Locating a crystal with a set formation energy among crystals that contain lead

Among 11 crystals that contain lead, a formation energy of −1.0109 eV/atom, within 0.0600 eV/atom, is sought. Each candidate is calculated in turn with PBEsol in SIESTA.

The following table gives the known mean atomic mass of each candidate.

| candidate | structure | mean atomic mass (u) |
|---|---|---|
| ZnPbS2 | P3m1 | 84.17 |
| ZnPbTeS | R3m | 108.06 |
| Cs4SnPb3Br12 | Im-3m | 111.54 |
| SnPb2S3 | P-3m1 | 104.88 |
| BaPbO3 | cubic perovskite | 78.51 |
| PbSO3 | P2_1/m | 57.45 |
| HgSn2Pb3Te6 | C2/m | 152.10 |
| Nb2PbS | Imm2 | 106.27 |
| Sn4Pb | I-4m2 | 136.41 |
| SrZr2PbO6 | Fm-3m | 57.33 |
| PbBiO3 | cubic perovskite | 92.84 |

Earlier results for crystals that contain lead show that a higher mean atomic mass mostly goes with a higher formation energy. This guides the choice of candidates.

The search starts with Sn4Pb, which gives 0.0822 eV/atom. This is too high, so the next candidate has a lower mean atomic mass: Nb2PbS, with 106.27 u. It gives −0.3194 eV/atom. The value lies above the target, so BaPbO3 is chosen for its lower mean atomic mass, 78.51 u. It yields −1.8590 eV/atom. The last two results, joined by a straight line, suggest a mean atomic mass of about 93.80 u. The nearest candidate still available is PbBiO3 at 92.84 u. It gives −0.9743 eV/atom. This meets the target within the tolerance, so the search ends here with this crystal.